# Search for the strain along [0001] under uniaxial stress that sets the volume per atom of LaYAl2O6 (R32)

For LaYAl2O6 (R32), the strain along [0001] under uniaxial stress is sought at which the volume per atom equals 10.98 Å³ to within 0.01 Å³. Each run uses MACE-MPA-0 in MACE. The available settings are limited to -1.2, 0, +1.2 and +2.4 %.

A first calculation at +1.2 % gives 10.90 Å³. The value so far is too low. Since stretching a crystal usually gives it more volume, the next setting is +2.4 %, which gives 10.98 Å³. This meets the target of 10.98 Å³ within the tolerance, and no further runs are needed.